## Finding the pressure at which PdO (P4_2/mmc) reached a chosen longitudinal speed of sound

Using PBEsol in Quantum ESPRESSO 7.5, we searched for the pressure at which the longitudinal speed of sound of PdO (P4_2/mmc) came to 5.60 km/s, within 0.02 km/s. Calculations could be done only for the settings 0, 5, 10 and 15 GPa, and no values between or beyond these were available.

I started at 0 GPa, which gave 5.34 km/s.

With the first result too low at the outermost setting, only one direction was left to search. I then ran 10 GPa, and it gave 5.61 km/s.

This met the target of 5.60 km/s within the tolerance, so the search was complete.